## Searching films that contain aluminium for a given minimum direct gap

This section looks for one among 9 films that contain aluminium with a minimum direct gap of 4.013 eV, within 0.100 eV. Candidates are calculated one at a time with PBEsol in Quantum ESPRESSO. For each candidate, the mean nearest-neighbour distance is already known from earlier calculations. The following table gives these values.

| candidate | crystal structure | film | mean nearest-neighbour distance (Å) |
|---|---|---|---|
| AlBN2(11-20) | P3m1 | 8.6 Å | 1.593 |
| Al6SbAs3P2(10-10) | P31m | 18.1 Å | 2.407 |
| Al2AsP(110) | Pmn2_1 | 13.6 Å | 2.363 |
| YAlO3(11-20) | R-3c | 5.3 Å | 1.913 |
| AlGaIn2P4(010) | Cm | 6.0 Å | 2.382 |
| AlGa3In2N6(10-10) | P31m | 14.8 Å | 1.936 |
| AlIn2Sb3(100) | I-4m2 | 9.1 Å | 2.739 |
| Al2Ga3P4N(11-20) | R3m | 5.6 Å | 2.192 |
| AlN(001) | rock salt | 18.2 Å | 2.016 |

Among films that contain aluminium, the mean nearest-neighbour distance and the minimum direct gap mostly move in opposite directions. So a larger mean nearest-neighbour distance points to a smaller minimum direct gap. This guides the next choice.

First, AlN(001) is calculated. The result is 3.426 eV. This is too low. So the next candidate should have a smaller mean nearest-neighbour distance. It is YAlO3(11-20), with a mean nearest-neighbour distance of 1.913 Å. It gives 4.066 eV. That matches the target. No further crystal needs to be checked.